One at a time, candidates from 11 crystals with the wurtzite structure are calculated with PBE in VASP until one shows an effective electron mass of 0.049 mₑ, within 0.010 mₑ.

Earlier calculations give the band gap of each candidate, as listed below.

```
candidate  band gap (eV)
CdSe               0.535
BeO                7.428
CdS                1.106
ZnS                2.079
ZnSe               1.182
AlSb               0.930
AlP                1.959
ZnO                0.719
BeS                3.712
GaN                1.711
SnC                0.797
```

The choice of candidates rests on earlier results for crystals with the wurtzite structure: in these, a larger band gap usually comes with a larger effective electron mass.

1. The calculation for the first candidate, ZnO, yields 0.133 mₑ.
2. To bring the value down, a crystal with a smaller band gap is needed. CdSe, with 0.535 eV, gives 0.056 mₑ.

It is thus the crystal that was looked for.